The volume per atom of ZnHgS2 (P3m1) was to be brought to 22.19 Å³, within 0.01 Å³, by choice of the strain along [0001] under uniaxial stress. The runs used Stillinger-Weber in LAMMPS 22 Jul 2025. Runs were possible only at the following settings: -1.6, -0.8, 0, +0.8 and +1.6 %.

The run at 0 % came first and gave 22.31 Å³.

The next setting, −1.6 %, was chosen on the side indicated by the fact that stretching a crystal usually gives it more volume, as the value so far was too high. It gave 22.19 Å³. This was close enough to 22.19 Å³, and the search was closed after two runs.